### Search of crystals of space group P-3m1 for a target effective electron mass

Among 11 crystals of space group P-3m1, one with an effective electron mass of 0.320 mₑ, within 0.010 mₑ, is sought. Calculations use LDA in Quantum ESPRESSO, one candidate per run.

Minimum direct gap for each candidate, from earlier calculations:

<table>
<tr><th>candidate</th><th>minimum direct gap (eV)</th></tr>
<tr><td>CaMg2Sb2</td><td>1.40</td></tr>
<tr><td>Sr3ZrTi2O9</td><td>2.45</td></tr>
<tr><td>Na3LiS4</td><td>1.20</td></tr>
<tr><td>SrMg2Sb2</td><td>1.55</td></tr>
<tr><td>Sc2GaN3</td><td>1.91</td></tr>
<tr><td>CdPb2S3</td><td>0.58</td></tr>
<tr><td>Al2GaN3</td><td>4.01</td></tr>
<tr><td>Sc2GaInO6</td><td>2.29</td></tr>
<tr><td>BaMg2Sb2</td><td>1.55</td></tr>
<tr><td>CaCd2P2</td><td>0.88</td></tr>
<tr><td>CaZn2P2</td><td>1.01</td></tr>
</table>

Guide for crystals of space group P-3m1: a larger minimum direct gap mostly means a larger effective electron mass, according to earlier results.

The first candidate is Sr3ZrTi2O9, with an effective electron mass of 0.554 mₑ. The last value is too high. Moving to a smaller minimum direct gap, the next candidate is CaZn2P2, with 1.01 eV. It gives 0.325 mₑ. This is the crystal sought, and the search ends.